## Progress on adjusting pressure to bring the mean nearest-neighbour distance of ZrNbV2Si4 (Pmm2) to a target value

We want to find the pressure at which the mean nearest-neighbour distance of ZrNbV2Si4 (Pmm2) comes to 2.4840 Å, to within 0.0020 Å, using PBEsol calculations in VASP. We can run the calculation at 0, 4, 8 and 12 GPa, but not at settings between these values.

The search begins at 0 GPa, with a result of 2.5126 Å. Our current value was too high. Physics helps here: pressure usually brings the atoms closer together. That fixes the side of the next setting, 8 GPa, and the run there gave 2.4838 Å. That result falls inside the tolerance, and the search ends after two runs.